I ask at which thickness of a film with (100) faces the electron affinity of Al2Ga2P3Cl3 (C2) reaches 4.233 eV, within 0.020 eV, and answer it with PBEsol calculations in Quantum ESPRESSO 7.5. For this question I am restricted to runs at 5.1, 10.2, 15.4 and 20.5 Å.

Beginning with 20.5 Å, I get 4.445 eV.
The first run used a setting at one end of the available range, and its result was too high. Only the settings on one side of it are left, so I run 15.4 Å next. It gives 4.393 eV.
That moved toward the target without reaching it. I continue in the same direction to 10.2 Å and get 4.229 eV.
This is within the tolerance, so I stop here.